Among 12 single layers, one with an effective hole mass of 8.691 mₑ to within 0.200 mₑ is sought. Candidates are calculated one after another, using r2SCAN in the unnamed code. Values of band gap for the candidates, as obtained in earlier calculations, are collected below.

| candidate | band gap (eV) |
|---|---|
| HfS2 | 1.7 |
| TaVMoO8 | 1.8 |
| Sn2AsPCl2 | 1.9 |
| ScBiSb2Te6 | 1.1 |
| Pb2SeSO6 | 4.1 |
| Pb3BiSb5Te12 | 1.1 |
| ScBiSb2S6 | 1.4 |
| PbBi2Te4 | 1.3 |
| CrOF | 2.1 |
| Sn2SbPCl2 | 1.1 |
| LiNbCl6 | 2.5 |
| HfSe2 | 1.0 |

Earlier results for single layers show that those with a larger band gap mostly have a larger effective hole mass. This guides the choice of candidates.

1. The first candidate is Sn2SbPCl2, with a calculated effective hole mass of 0.172 mₑ.
2. With the value too low, the next choice is Pb2SeSO6, whose band gap of 4.1 eV is larger. The calculation gives 8.636 mₑ.

This meets the target within the tolerance, and the crystal sought is thus identified.